### Setting the pressure to reach a wanted lattice parameter a for GeO2 (rutile)

Let us find the pressure at which GeO2 (rutile) reaches a lattice parameter a of 4.461 Å, to within 0.003 Å. We try settings one at a time, calculating each with GPAW at the PBE level. The available settings are limited to 0, 1.5, 3 and 6 GPa.

We start at 0 GPa. The result is 4.488 Å. The value so far is too high. Since pressure usually shortens the lattice parameters, the next setting should be 3 GPa. It gives 4.461 Å. The result falls within the tolerance, so the search is finished after two runs.